### Finding the share of Cl replaced by Br that gives ZrCl4 (P2/c) a target volume per atom

The goal is a volume per atom of 29.610 Å³, within 0.200 Å³, for ZrCl4 (P2/c), and the setting we vary is the share of Cl replaced by Br. All runs use PBE+D3(BJ) in VASP 6.6.1. Runs are only possible at the following settings: 0, 37.5, 50, 75 and 100 %.

The first run, at 75 %, gives 31.283 Å³. Because the result is too high and the trend is not yet known, a second calculation follows at 50 %, with 30.171 Å³. The linear estimate from the last two runs is about 37 %. The closest setting we can use is 37.5 %, which yields 29.587 Å³. With that, the result sits within the tolerance of the target, and the search closes after three runs.